The target is a volume per atom of 9.369 Å³ for HfTi4N5 (I4/m), within 0.030 Å³. I varied the biaxial strain in the (100) plane and calculated each setting with r2SCAN in VASP 6.6.1. Any run would have to use one of -4.5, -3, -1.5 and 0 %.

The first run, at -3 %, gives 9.576 Å³. The current value is too high. The relevant fact here is that stretching a crystal usually gives it more volume. Following it, the next setting is -4.5 %. That run gives 9.374 Å³. This is close enough to 9.369 Å³. The search ends after two runs.